The question is which of 12 crystals that contain cadmium has an effective electron mass of 0.417 mₑ, to within 0.010 mₑ. We answer it with AM05 calculations in SIESTA, one candidate at a time.

The following table gives the band gap of each candidate as obtained in earlier calculations.

```
candidate    structure  band gap (eV)
Mg3CdO4           P3m1          1.228
ZnCd3Te2Se2       Amm2          0.591
ZnCd3Te3Se         R3m          0.532
ZnCdPbSe3         P3m1          1.175
ZrCdO3             R3c          2.583
MgCd4HgSeS5         Cm          1.172
AlCd2AgTe4       I-42m          0.982
RbKCd2F6         Fm-3m          3.173
Cd2GeSnO6           R3          0.556
Cd3SeS2           Imm2          1.004
CdPbSeS            R3m          0.618
Mg2Zn5CdO8          Pm          0.922
```

For crystals that contain cadmium, earlier results link a larger band gap to a larger effective electron mass in most cases, which directs the search. For ZnCd3Te3Se, the first candidate, we obtain an effective electron mass of 0.066 mₑ. The value falls short of the target, and we choose ZrCdO3, whose band gap is larger at 2.583 eV. It gives 0.413 mₑ. This crystal therefore matches the target of 0.417 mₑ, and the search stops after two runs.